The biaxial strain in its plane required for the mean nearest-neighbour distance of ReWMo2S8 (single layer) to reach 2.392 Å, within a tolerance of 0.001 Å, is located by a series of PBE runs in Quantum ESPRESSO 7.5. The accessible settings were limited to -2.4, -1.2, 0, +1.2 and +2.4 %, and no intermediate values were considered.

A value of 2.394 Å results from the initial calculation at -1.2 %.

The current value was too high. Given that stretching a crystal usually moves its atoms apart, a run at -2.4 % was carried out, and 2.391 Å was found.

The tolerance is therefore satisfied, and the search was completed after two runs.

By interpolating between the calculated points, a value of precisely 2.392 Å is expected near -2.00 %.